The goal was to find, among 13 crystals that contain phosphorus, a crystal with a minimum direct gap of 5.6 eV, give or take 0.1 eV. Candidates were calculated one by one with LDA in Quantum ESPRESSO. All crystal structures had been relaxed beforehand using PBEsol. The table gives the mean atomic mass of each candidate, known in advance.

```
candidate            mean atomic mass (u)
Pb2P2O7 (P2_1/c)                     53.5
BPO4 (P1)                            17.6
NaLaZn2Cd2P4 (Pm)                    64.1
GaP (wurtzite)                       50.3
Al4BiSbP2 (Pmm2)                     62.6
Al4AsP3 (P-4m2)                      34.5
AlGa2P3 (Imm2)                       43.2
Rb2Ti2Cu2PN3 (Fmm2)                  46.7
Al3GaAs2P2 (P3m1)                    45.3
AlGa3AsP3 (P3m1)                     50.5
AlBPN (R3m)                          20.7
SrIn2P2 (P6_3/mmc)                   75.8
Al3SbP2 (Imm2)                       44.1
```

The choice of candidates drew on a pattern seen earlier in crystals that contain phosphorus: where the mean atomic mass was higher, the minimum direct gap was mostly smaller.

The search began with AlGa2P3, which gave 1.9 eV. The value was too low, pointing to a lower mean atomic mass. The next candidate, BPO4 with 17.6 u, gave 5.6 eV. The match was close enough to 5.6 eV, and the search among the crystals ended with this one.